Target: a lattice thermal conductivity at 300 K of 190.48 W/(m K) for GaAlN2 (P3m1), within 2.00 W/(m K). Setting: pressure. Method: PET-OMAD-S in UPET 0.3.1. For this, the options are 0, 3, 6, 9 and 12 GPa, with nothing outside that list.

We start at 0 GPa, which gives 159.05 W/(m K). Run one used an extreme setting, and its value was too low. That leaves settings on one side only, and 3 GPa comes next, giving 172.77 W/(m K). Using a straight line through the two latest runs, the estimate is about 6.9 GPa. The nearest setting available is 6 GPa. Result: 183.26 W/(m K). By a linear estimate from the last two points, the target sits at about 8.1 GPa. The run at 9 GPa, the closest available, gives 191.84 W/(m K). This is close enough to 190.48 W/(m K), and the search ends.

The table that follows gathers the runs described above, listed in the order they were made.

```
pressure (GPa),lattice thermal conductivity at 300 K (W/(m K))
0,159.05
3,172.77
6,183.26
9,191.84
```